The aim was to identify, among 11 crystals of space group Pbam, a crystal whose density is 6.0 g/cm³ to within 0.2 g/cm³, with each candidate calculated in turn by PET-MAD-S 1.6 in UPET. For every candidate, the mean atomic mass was available beforehand and is given below.

```
candidate	mean atomic mass (u)
Cs2HgTe2	144
Ta2S5	75
Na2CdCl4	43
Cd2SnO4	58
Ca2SnO4	38
Nb2Pd3Se8	87
V2O5	26
Nb2S5	49
Sc2Pt3Si2	104
Nb2O5	38
Na2MgCl4	30
```

Since earlier results for crystals of space group Pbam show that a higher mean atomic mass mostly goes with a higher density, the candidates are chosen with this in mind. Calculated first, Nb2O5 has a density of 3.5 g/cm³. With the result below the target, we turned to Nb2Pd3Se8, whose mean atomic mass of 87 u is higher, and found 6.1 g/cm³. The search therefore ends with this crystal, which is the one that was sought.